For ZrTiO4 (P2/c), we look for the biaxial strain in the (010) plane that gives a volume per atom of 13.32 Å³ within 0.02 Å³. Each run is a calculation with PBE in the unnamed plane-wave code. The setup permits calculations at -1, 0, +1 and +2 %, and no other values can be chosen.

The first run, at 0 %, gives 13.11 Å³. Because the current value is too low and stretching a crystal usually gives it more volume, the setting is moved accordingly. The run at +1 % gives 13.22 Å³. The last two runs suggest, by a linear estimate, a setting of about +1.9 %. The closest one available is +2 %, and it yields 13.32 Å³. This agrees with the target of 13.32 Å³ within the tolerance, which concludes the search after three runs.